The task is to find, among 10 crystals of space group Cm that contain selenium, a crystal whose band gap is 2.1 eV to within 0.1 eV. Each candidate is calculated in turn with PBE, using GPAW 26.7.0. Earlier calculations already give the mean nearest-neighbour distance for each candidate, as listed in the following table.

```
candidate     mean nearest-neighbour distance (Å)
In4Se2SI                                    2.782
Mg3Cd3Se4S2                                 2.541
In4Se2SCl                                   2.788
Be2TeSe                                     2.299
ZnCdHg3Te4Se                                2.731
In4Se2SBr                                   2.792
K2Pt4Se3S3                                  2.549
Be6Te5Se                                    2.366
Li4SiGeSe6                                  2.391
Li3PSeS3                                    2.233
```

Among crystals of space group Cm that contain selenium, earlier results show that the band gap is mostly smaller when the mean nearest-neighbour distance is larger, which gives us a sensible order in which to test the candidates.

1. Our first choice is Li4SiGeSe6. Its band gap is 1.6 eV.
2. Since we are below the target, the next candidate should have a smaller mean nearest-neighbour distance. We choose Be2TeSe, whose mean nearest-neighbour distance is 2.299 Å, and get 2.2 eV.

With this result the search is over, because this crystal is the one being sought.